Among 11 crystals that contain sulfur, a crystal with an effective hole mass of 0.696 mₑ within 0.020 mₑ is sought. The effective hole mass is obtained for one candidate after another from PBEsol calculations in GPAW 26.7.0. All crystal structures had been relaxed with PBE+D3(BJ) before the present calculations were made.

The table below lists the minimum direct gap of each candidate, as known from earlier calculations.

\begin{tabular}{lrr}
\hline
candidate & structure & minimum direct gap (eV) \\
\hline
HfPtS4 & P2/m & 0.8 \\
GaInS2 & P-6m2 & 0.9 \\
MoS2 & P6\_3/mmc & 1.7 \\
AlGaSeS & P3m1 & 1.6 \\
Bi2Te2S & R3m & 0.5 \\
Mo2SeS3 & P3m1 & 1.3 \\
PtSnS4 & P2/m & 1.0 \\
Sn3SeS5 & P3m1 & 1.1 \\
MoS2 & R3m & 1.8 \\
WMoSe2S2 & Cm & 1.4 \\
Mo4SeS7 & Cm & 1.3 \\
\hline
\end{tabular}

Within crystals that contain sulfur, earlier results show a larger effective hole mass for most of those with a larger minimum direct gap. This serves as a guide in choosing among the candidates. For Bi2Te2S, the first candidate, the calculated effective hole mass is 0.150 mₑ. The result lies below the target, so AlGaSeS is taken next because of its larger minimum direct gap of 1.6 eV. It gives 0.394 mₑ. Since the result falls short of the target, the next candidate should have a larger minimum direct gap. This is MoS2 (R3m) (1.8 eV), which gives 0.683 mₑ. This is the crystal in question, and no further candidates are examined.